At which strain along [0001] under uniaxial stress would the transverse strain of CdS (wurtzite) come to -0.55 %, within 0.08 %? We answered this with PBE+D3 runs in VASP 6.6.1. The search was limited to the settings for which runs were possible, namely -2.4, -1.2, +1.2 and +2.4 %.

A first run at +2.4 % gave -0.77 %.

-1.2 % came next and gave 0.40 %. It was chosen because the value had been too low and a crystal that is stretched in one direction usually shrinks across it.

Following a straight line through the previous two runs to about +1.7 %, we ran at the nearest setting, +1.2 %, and obtained -0.39 %.

Between the neighbouring settings +1.2 % and +2.4 % the result passed the target of -0.55 %, but both values were outside the tolerance. We therefore recorded +1.2 %, whose value of -0.39 % was closest, and noted that a straight line between the two results reached the target at about +1.7 %.